Target for HfSi5Ge2C4 (Pmm2): an in-plane stress of 2.2 GPa, within 0.4 GPa. I vary the biaxial strain in the (100) plane and calculate each setting with PET-MAD-S 1.6 in UPET 0.3.1. Runs are possible at -1.6, -0.8, +0.8 and +1.6 % only, so I have to work with those points.

Starting point: -0.8 %, giving -2.0 GPa. The last result is too low, and more stretching needs more tensile stress. I therefore chose +1.6 % as the next setting. Result: 4.4 GPa.

The linear estimate from the last two runs is about +0.77 %. Nearest setting available: +0.8 %. Result: 2.3 GPa. The run at +0.8 % gives 2.3 GPa, which meets the target. I stop here after three runs.